## AgAu2N (P4/mmm): band gap controlled by biaxial strain in the (001) plane

The band gap of AgAu2N (P4/mmm) is to be brought to 0.53 eV, within 0.01 eV, by varying the biaxial strain in the (001) plane. Each run is an HSE06+D3(BJ) calculation in VASP. The crystal structures were relaxed beforehand with PBEsol. The accessible settings are limited to -1, -0.5, 0, +0.5 and +1 %.

The search starts at 0 %, which gives 0.63 eV. Since the value is too high and the direction is not yet known, the next run is at -1 %. It gives 0.53 eV. That is within the tolerance. The search stops here, after two runs.